Among 11 crystals that contain germanium, the one with a Debye temperature of 510 K, within 9 K, is sought. The Debye temperature is calculated for one candidate at a time, with r2SCAN in the unnamed plane-wave code. For each candidate, volume per atom has already been calculated. The results are given in the table.

```
candidate     structure  volume per atom (Å³)
CaCoNiGe2         I-4m2                 16.32
Si2GeSn            P31m                 24.08
TiPtGe     half-Heusler                 17.53
Mo2GeC            P-6m2                 12.92
ZnGeSbP      I2_12_12_1                 23.93
Ge11Pb             P3m1                 24.21
Si3Ge5            P-43m                 21.67
Si9Ge2Sn             Cm                 21.61
CoGe2            I4/mcm                 13.67
WMoSiGe3           Amm2                 14.63
Zr2GeSnO8         I-42m                 10.92
```

Among crystals that contain germanium, a larger volume per atom has mostly been found together with a lower Debye temperature. The choice of candidates is guided by this.

The first candidate is Si3Ge5. Its Debye temperature comes out as 447 K.

The result is too low. A smaller volume per atom is therefore sought. TiPtGe is chosen (17.53 Å³), and it gives 334 K.

For TiPtGe, the value moved the wrong way. The volume per atom is therefore not the only factor. The search goes on. Since the result is too low, Zr2GeSnO8 is chosen next for its smaller volume per atom of 10.92 Å³, and it gives 518 K.

This is the crystal that was looked for, and the search ends.